## Picking a crystal by its formation energy from crystals that contain yttrium

I look among 10 crystals that contain yttrium for one with a formation energy of -1.3344 eV/atom, within 0.0500 eV/atom. Each candidate is calculated separately with PET-OMat-S in UPET 0.3.1.

From earlier calculations I already know the mean nearest-neighbour distance of every candidate:

```
candidate          mean nearest-neighbour distance (Å)
YRu3Sn2 (P6/mmm)                                2.7764
YAl2P (P6_222)                                  2.5716
YCu (Pnma)                                      2.7889
YIn3C3 (P6_3/mmc)                               2.3353
Y4Sb2Te3 (P-43m)                                3.0372
YAl2N3 (Cmc2_1)                                 1.9600
YAlN2 (Pm)                                      2.0981
YRu3SiSn (P-6m2)                                2.6390
Y2Sc2GaN5 (R3m)                                 2.2990
Y4CdAs4S (R3m)                                  2.7184
```

Earlier results for crystals that contain yttrium show that those with a larger mean nearest-neighbour distance mostly have a higher formation energy. I use this to choose the next candidate.

Starting with YRu3SiSn, I find -0.3245 eV/atom. This is too high, so I take a crystal with a smaller mean nearest-neighbour distance next: YAlN2, whose mean nearest-neighbour distance is 2.0981 Å. It gives -1.3014 eV/atom. So this crystal is the one I wanted, and I stop here.